## Finding a crystal with a chosen maximum zone-centre phonon frequency without LO shift among crystals that contain mercury

Among 10 crystals that contain mercury, the aim is to find one whose maximum zone-centre phonon frequency without LO shift is 341.75 cm⁻¹, within 9.00 cm⁻¹. Each candidate is calculated in turn with LDA using SIESTA 5.4.2.

The candidates and their volume per atom, as found in earlier calculations, are as follows.

| candidate | volume per atom (Å³) |
|---|---|
| Cu2HgGeS4 (I-42m) | 19.2 |
| ZnHgSe2 (R3m) | 25.2 |
| Au2HgSiTe4 (I-42m) | 29.6 |
| ZnCd2Hg2Se5 (Imm2) | 26.7 |
| K2ZnHgAs2 (P-6m2) | 26.4 |
| Al2HgS4 (spinel) | 19.0 |
| MgHgS2 (P3m1) | 23.3 |
| ZnHgO2 (R3m) | 13.6 |
| Zn4Hg2Te3Se3 (P3m1) | 26.2 |
| ZnCd2Hg2Te5 (Imm2) | 32.3 |

For crystals that contain mercury, earlier results suggest that the maximum zone-centre phonon frequency without LO shift is mostly lower where the volume per atom is larger. The choice of candidates follows this trend.

The calculation for ZnHgSe2, the first candidate, gives 224.30 cm⁻¹. Since the value is too low, the search turns to a smaller volume per atom, choosing Cu2HgGeS4 (19.2 Å³). It gives 380.04 cm⁻¹. The result is above the target. The next candidate, MgHgS2, has a larger volume per atom of 23.3 Å³ and gives 339.55 cm⁻¹. This crystal is the one that was looked for, so the search ends after three runs.